Finding the biaxial strain in the (0001) plane at which HfTiNbN3 (P3m1) reaches a target density

We sought the biaxial strain in the (0001) plane at which the density of HfTiNbN3 (P3m1) reaches 9.466 g/cm³, within 0.010 g/cm³, using PBE calculations in GPAW 26.7.0. Within this study, runs can be made at -2.4, -1.6, -0.8 and 0 % and at no other setting.

A first calculation at 0 % results in 9.313 g/cm³. At this stage the result was too low. It is known that stretching a crystal usually lowers its density, so -1.6 % was chosen next, giving 9.468 g/cm³. No further settings were tried, as this value falls within the tolerance. The search thus required two runs.